At what pressure does TiNi2RuSi8 (P2/m) have a volume per atom of 13.958 Å³, within 0.020 Å³? PBEsol runs in VASP are used to find out. At 0, 2, 4 and 6 GPa a run is possible, and at no other setting.

At 0 GPa, the first result is 14.123 Å³. So far the result is too high, and pressure lowers the volume per atom. That points to 2 GPa, which gives 13.947 Å³.

This lies within the tolerance. Done in two runs. By interpolation between runs, about 1.87 GPa would give exactly 13.958 Å³.